## Matching a target band gap within a set of crystals that contain yttrium

Here we search among 14 crystals that contain yttrium for a crystal with a band gap of 3.21 eV, give or take 0.20 eV. Each candidate is calculated separately with PBE in GPAW. We already know the mean atomic mass for all candidates, and it is listed below.

```
candidate          mean atomic mass (u)
YInSi2O7 (C2)                     33.81
YNbBe2Si2 (P-3m1)                 42.67
LaY7H8O8 (P4mm)                   37.39
Na2YAuCl6 (Fm-3m)                 54.46
Y2NiSnS6 (P-6m2)                  54.76
YNbO4 (P-4m2)                     40.97
Y2Sc4AlN7 (C2/m)                  34.48
YAlBi2O6 (P4/mmm)                 62.98
Y2MgTe4 (P-6m2)                  101.79
Y2MgP2Br2 (R3m)                   60.55
Y3Au3Se4S2 (R3)                  103.14
YScSi2O7 (C2)                     27.46
YScSi2O7 (C2/m)                   27.46
Y3Si6N11 (P4bm)                   29.47
```

We can let earlier results guide the search. Among crystals that contain yttrium, those with a higher mean atomic mass have mostly shown a smaller band gap.

We begin with Y2NiSnS6, whose band gap comes out as 0.00 eV. This is too low, so we next try a crystal with a lower mean atomic mass: YScSi2O7 (C2), whose mean atomic mass is 27.46 u. It gives 4.62 eV. From a linear estimate based on the last two results, the target lies at a mean atomic mass of about 35.79 u. Among those left, Y2Sc4AlN7 is nearest (34.48 u) and gives 0.24 eV. A linear estimate from the last two results gives a mean atomic mass of about 29.72 u. The closest remaining candidate is Y3Si6N11, at 29.47 u. The result is 3.09 eV. That is close enough to 3.21 eV, which makes this crystal the one we wanted. We needed four runs to find it.